We search 10 crystals with the half-Heusler structure that contain phosphorus for a Young's modulus of 114.78 GPa, within 6.00 GPa, calculating one candidate at a time with PBEsol in VASP 6.6.1.

The formation energy of each candidate, known from earlier calculations, is listed below.

\begin{tabular}{lr}
\hline
candidate & formation energy (eV/atom) \\
\hline
LiZnP & -0.551 \\
ZnCuP & -0.093 \\
NaZnP & -0.224 \\
NaSrP & -0.789 \\
MnPtP & -0.221 \\
ScPdP & -1.070 \\
TaRuP & -0.530 \\
MgNiP & -0.472 \\
LiHgP & -0.331 \\
ScNiP & -1.112 \\
\hline
\end{tabular}

For crystals with the half-Heusler structure that contain phosphorus, earlier results indicate that the Young's modulus is mostly lower where the formation energy is higher. The choice of candidates follows this.

1. For the first candidate, ZnCuP, the Young's modulus comes out as 99.04 GPa.
2. Being below the target, this calls for a lower formation energy. MnPtP, at -0.221 eV/atom, gives 19.17 GPa.
3. MnPtP does not follow the expected trend: its result moved away from the target. Other factors besides the formation energy matter, and further candidates are calculated. Being below the target, this calls for a lower formation energy. NaSrP, at -0.789 eV/atom, gives 48.99 GPa.
4. This lies below the target. With its lower formation energy of -1.112 eV/atom, ScNiP is calculated next and gives 195.57 GPa.
5. This lies above the target. With its higher formation energy of -1.070 eV/atom, ScPdP is calculated next and gives 117.66 GPa.

This crystal meets the target of 114.78 GPa within the tolerance, and the search stops.